At which strain along [111] under uniaxial stress does the volume per atom of MnS2 (Pa-3) reach 13.62 Å³, within 0.01 Å³? I answered this with MACE-MPA-0 calculations in MACE. I have -2.25, -1.5, -0.75 and 0 % to choose from when setting up runs, and nothing in between.

First run: 0 %, result 13.68 Å³.

The result so far is too high. Since stretching a crystal usually gives it more volume, I moved to −1.5 %, which gives 13.62 Å³.

The target of 13.62 Å³ is met within the tolerance, and the search stops.